Among 8 crystals that contain magnesium, which one has a transverse speed of sound of 4.314 km/s to within 0.100 km/s? We calculate the transverse speed of sound with r2SCAN+D3(BJ) in the unnamed code, taking one candidate at a time. As a starting point, earlier calculations supply the volume per atom of each candidate, summarised below.

```
candidate,volume per atom (Å³)
MgGeN2 (P3m1),11.8
MgCuBi (half-Heusler),20.9
Mg4Hg2Te3Se3 (P3m1),30.1
MgTiO3 (R-3),10.1
Mg2TiSiO6 (R3),9.4
MgGeO3 (R-3),9.6
LiMgBi (half-Heusler),22.3
Mg2HfSiO6 (R3),9.8
```

To guide the choice, we rely on earlier results for crystals that contain magnesium: in these, a larger volume per atom is mostly found together with a lower transverse speed of sound.

The search opens with Mg2TiSiO6, which gives 5.344 km/s.

The result lies above the target, and we therefore turn to a crystal with a larger volume per atom: MgTiO3, whose volume per atom is 10.1 Å³. It gives 4.975 km/s.

This is too high, so the next candidate should have a larger volume per atom. We take MgGeN2, with a volume per atom of 11.8 Å³, and obtain 4.252 km/s.

This value lies within the tolerance of the target, so this crystal is the one we were looking for.